Task: search 12 films with (010) faces for an electron affinity of 2.9 eV within 0.1 eV, running rev-vdW-DF2 in CP2K for one candidate at a time. The structures had been relaxed beforehand with a different method, PBEsol. Start from band gap, known for each candidate from earlier calculations.

\begin{tabular}{lrrr}
\hline
candidate & crystal structure & film & band gap (eV) \\
\hline
ScInN2(010) & Cm & 8.9 Å & 1.221 \\
Ge5C3(010) & Cm & 6.7 Å & 0.236 \\
Al2Ga3Sb4As(010) & Cm & 8.6 Å & 0.680 \\
BaS2(010) & C2/c & 9.4 Å & 1.704 \\
Ge4SnTe5(010) & Cm & 8.4 Å & 0.558 \\
Ga2SeS2(010) & Cc & 9.8 Å & 1.412 \\
GeSnTe2(010) & Cm & 8.6 Å & 0.518 \\
GeSnSb2Te3Se2(010) & Cm & 5.9 Å & 0.761 \\
Y2Si2O7(010) & P2\_1/c & 5.4 Å & 3.627 \\
PdSeS(010) & Pca2\_1 & 5.9 Å & 0.846 \\
ScAlN2(010) & Cm & 15.4 Å & 1.879 \\
AlGaIn3P5(010) & Imm2 & 4.0 Å & 1.605 \\
\hline
\end{tabular}

Earlier results for films with (010) faces show band gap and electron affinity mostly moving in opposite directions: a larger band gap, a smaller electron affinity. The next candidate is chosen accordingly.

The first candidate is ScInN2(010), with an electron affinity of 3.5 eV. The result is above the target, so we move to a larger band gap and take ScAlN2(010), at 1.879 eV. Result: 2.3 eV. The last two results, on a straight line, meet the target at a band gap of about 1.550 eV. Nearest among those left: AlGaIn3P5(010), 1.605 eV, giving 4.0 eV. By a straight line through the last two points, the target needs a band gap near 1.782 eV. BaS2(010), with 1.704 eV, is closest among the rest and yields 2.9 eV. This is the one looked for. It agrees with 2.9 eV within the tolerance.